**Screening crystals of space group I-4 for a given band gap**

This brief looks among 15 crystals of space group I-4 for one with a band gap of 0.873 eV, with a tolerance of 0.100 eV. Runs use LDA in the unnamed plane-wave code, one candidate at a time. The table below lists the mean nearest-neighbour distance of every candidate, taken from earlier calculations.

| candidate | mean nearest-neighbour distance (Å) |
|---|---|
| ZrSi5N8 | 1.746 |
| InPS4 | 2.115 |
| TiSi5N8 | 1.741 |
| HfSi5N8 | 1.746 |
| GeSn5N8 | 1.962 |
| Mg2SiGeAs4 | 2.410 |
| YScV2O8 | 1.802 |
| Al2GaInN4 | 1.918 |
| BiPS4 | 2.178 |
| ZnCu2GeSe4 | 2.359 |
| ScPO4 | 1.594 |
| SrCaZrTiO6 | 2.056 |
| Hf5GeN8 | 1.963 |
| Si5GeN8 | 1.738 |
| TiSnS4 | 2.272 |

I rely on a trend from earlier results for crystals of space group I-4: those whose mean nearest-neighbour distance is larger mostly have a band gap that is smaller.

Starting with ScPO4, I obtain 5.151 eV. The result is above the target. Next is ZnCu2GeSe4, whose mean nearest-neighbour distance is larger at 2.359 Å. It gives 0.000 eV. From a straight line through the two latest results, the target lies near a mean nearest-neighbour distance of 2.229 Å. TiSnS4, with 2.272 Å, is closest and gives 0.765 eV. Fitting a straight line to the last two results gives a mean nearest-neighbour distance of about 2.260 Å. The nearest candidate left is BiPS4, at 2.178 Å, which gives 0.804 eV. It matches the target of 0.873 eV, and I stop after four runs.